We want to find the strain along a shortest lattice vector under uniaxial stress at which Sb4Te3Se3 (single layer) attains an electron affinity of 4.51 eV, to within 0.01 eV. This is done with a series of calculations using HSE06@PBE in GPAW. Before these calculations, the crystal structures had been relaxed with a different method, namely PBE. The settings available for the runs are limited to 0, +0.75, +1.5 and +2.25 %.

At 0 %, the initial run gives a value of 4.46 eV. With the first setting at the end of the range giving a value that is too low, there is only one direction left in which to look. The search therefore continues with +1.5 %, which yields 4.57 eV. The linear estimate based on the two most recent runs is about +0.68 %. Since +0.75 % is the nearest setting available, we calculate there and find 4.51 eV. Since this is within the tolerance, no further runs are needed, and the search ends after three runs.

All of the calculations mentioned above appear in the table below, listed in the order in which they were run.

```json
[
  {"strain (%)": 0, "electron affinity (eV)": 4.46},
  {"strain (%)": 1.5, "electron affinity (eV)": 4.57},
  {"strain (%)": 0.75, "electron affinity (eV)": 4.51}
]
```